The biaxial strain in the (110) plane that gives ZrSiO4 (F-43m) a chosen maximum zone-centre phonon frequency without LO shift

Task: find the biaxial strain in the (110) plane at which the maximum zone-centre phonon frequency without LO shift of ZrSiO4 (F-43m) reaches 1093.24 cm⁻¹, within 1.00 cm⁻¹. Calculations with rigid-ion Morse in LAMMPS answer this. Runs are possible only at -1.5, -1, -0.5 and 0 %.

Starting at 0 % yields 1073.18 cm⁻¹.

Run one took an extreme setting and fell short. Settings on one side are all that is left. Trying -0.5 % gives 1079.92 cm⁻¹.

A straight line through the last two runs reaches the target near -1.49 %. The nearest available setting is -1.5 %, which gives 1092.70 cm⁻¹.

Close enough to 1093.24 cm⁻¹. The search stops after three runs.